Tuning the electron affinity of Cd4HgTe5 (I-4) by thickness of a film with (100) faces

The question addressed here is what thickness of a film with (100) faces gives Cd4HgTe5 (I-4) an electron affinity of 3.98 eV, allowing a deviation of 0.04 eV. It is answered by calculations with PBE0@PBE in GPAW. Before these calculations, all structures were relaxed with PBEsol. Calculations are available only at 5.1, 10.3, 15.4 and 20.5 Å.

The search begins at 5.1 Å, where the result is 3.13 eV. The value from the first run, taken at an end of the range, was too low. Since the search cannot go further in that direction, it proceeds to 15.4 Å, where the value is 3.84 eV.

Since the last change was in the correct direction but insufficient, 20.5 Å is tried next and yields 3.96 eV. As this lies within the tolerance around the target value, 3.98 eV, the search stops here after three runs.